# On the choice of biaxial strain in the (001) plane for a given maximum zone-centre phonon frequency without LO shift of LiPd (CsCl type)

Calculations with r2SCAN, performed in GPAW, are used to determine the biaxial strain in the (001) plane at which the maximum zone-centre phonon frequency without LO shift of LiPd (CsCl type) equals 377.96 cm⁻¹ to within 0.90 cm⁻¹. Within this study, a crystal can be evaluated at -1, 0, +1 and +2 % only.

A first calculation is made at 0 % and returns 384.99 cm⁻¹. The result lies above the target. To establish which way to proceed, the calculation is repeated at +1 %, with the result 383.74 cm⁻¹.

The previous step went the right way without going far enough. A run at +2 %, beyond it, yields 378.40 cm⁻¹. This is within the tolerance around the target, and no further runs are needed. The search required three runs in total.